Among 10 point defects in crystals that contain silicon, the one with a maximum gap near the Fermi level of 0.5 eV, within 0.1 eV, was sought. The maximum gap near the Fermi level was calculated for one candidate at a time at the PBEsol level with Quantum ESPRESSO 7.5.

Below, the distance to the site's neighbours known from earlier calculations is tabulated for each of the candidates.

| candidate | crystal structure | defect | mean distance to neighbours (Å) |
|---|---|---|---|
| Si5Ge | P2/m | Al-doped, cell of 24 atoms | 2.4239 |
| HfTiSi2C4 | P3m1 | Ga-doped, cell of 32 atoms | 2.0654 |
| SiGeO4 | Pmn2_1 | 12.5% N | 1.8583 |
| ZrHfSi2O8 | I-4m2 | Al-doped, cell of 36 atoms | 1.7332 |
| TiSiO4 | P2/c | 12.5% N | 1.8921 |
| Si3Ge3N8 | R3 | S-doped, cell of 28 atoms | 2.1951 |
| TiSiC2 | P6_3mc | V-doped, cell of 32 atoms | 1.9248 |
| Zr2HfSiO8 | I-4 | Ga-doped, cell of 48 atoms | 1.8548 |
| SiC | Imm2 | 12.5% N, −3% biaxial strain in the (110) plane | 1.8905 |
| Si4SnC5 | Cm | P-doped, cell of 30 atoms | 2.1658 |

For point defects in crystals that contain silicon, earlier results indicate that the maximum gap near the Fermi level is mostly smaller when the distance to the site's neighbours is larger. This relation was applied in selecting the candidates. For V-doped TiSiC2, the first candidate, the maximum gap near the Fermi level was calculated as 1.0 eV. As the value was too high, P-doped Si4SnC5 was taken next because of its larger distance to the site's neighbours of 2.1658 Å. A value of 0.5 eV was obtained. This crystal matches the target of 0.5 eV within the tolerance and was accordingly taken as the result of the search.